The question here is which of 11 crystals that contain carbon has a maximum zone-centre phonon frequency without LO shift of 1229 cm⁻¹, within 20 cm⁻¹. We calculate the maximum zone-centre phonon frequency without LO shift for one candidate at a time with PET-OMAD-S in UPET. We start from the mean nearest-neighbour distance of the candidates, which earlier calculations have already provided.

| candidate | mean nearest-neighbour distance (Å) |
|---|---|
| ZrHf3CN3 (Pm) | 2.257 |
| SiSnC (P3m1) | 2.070 |
| Ti3Mo3C2O4 (P-3m1) | 2.159 |
| Lu3InC (Pm-3m) | 2.557 |
| Si3Ge3PbC (Pmm2) | 2.184 |
| ZrVC2 (P4/mmm) | 2.196 |
| SiSn3C4 (P-43m) | 2.017 |
| Si2Sn3C3 (Amm2) | 1.983 |
| TaNb2CN2 (P-6m2) | 2.210 |
| CO2 (P4_12_12) | 1.373 |
| VMo3C2 (Pc) | 2.051 |

Among crystals that contain carbon, a larger mean nearest-neighbour distance has mostly gone together with a lower maximum zone-centre phonon frequency without LO shift in earlier results, which helps guide the choice here.

Starting with SiSn3C4, we get 668 cm⁻¹. Since that falls short, we go for a smaller mean nearest-neighbour distance. CO2, with a mean nearest-neighbour distance of 1.373 Å, gives 1237 cm⁻¹. This crystal meets the target of 1229 cm⁻¹ within the tolerance, and the search ends.